Finding the biaxial strain in the (001) plane that gives Ba2HfTiO6 (P4/mmm) a chosen in-plane stress

The aim is to find the biaxial strain in the (001) plane at which Ba2HfTiO6 (P4/mmm) has an in-plane stress of 2.810 GPa, within 0.600 GPa. Each run is a PBEsol calculation in the unnamed code. The search is limited to the settings -1.5, -0.75, +0.75 and +1.5 %, since runs are possible there and nowhere else.

The first run, at -1.5 %, gives -6.020 GPa.
The current result is too low, and more stretching needs more tensile stress. The search therefore continues with +0.75 %, which gives 2.663 GPa.
This result is close enough to the target, so no further run is needed.